We want to find the pressure at which KCdCO3F (P-6m2) has a lattice parameter a of 4.93 Å, allowing a tolerance of 0.01 Å. The calculations use r2SCAN in VASP 6.6.1. The calculations are restricted to the following settings: 0, 1.5, 3 and 6 GPa.

At 0 GPa, the starting point, the result is 5.05 Å.

With the value too high, the choice of the next setting follows from the fact that pressure usually shortens the lattice parameters. Accordingly, 1.5 GPa is tried next, and it yields 5.02 Å.

Based on a linear estimate through the last two runs, the target should lie at about 6.0 GPa. At 6 GPa, the nearest available setting, the result is 4.93 Å.

This is within the tolerance of the target, so the search ends here.